For W3MoTe8 (Imm2), we seek the biaxial strain in the (010) plane that brings the density to 8.81 g/cm³, allowing a deviation of 0.03 g/cm³. The values come from VASP calculations with rev-vdW-DF2. Calculations are available at -2, -1, 0, +1 and +2 % and at no other settings.

We begin at +1 %, where the calculation yields 8.94 g/cm³.

With the current result too high, the next step follows from the fact that stretching a crystal usually lowers its density. That step is +2 %, and its value is 8.81 g/cm³.

This lies within the tolerance of the target, and the search ends after two runs.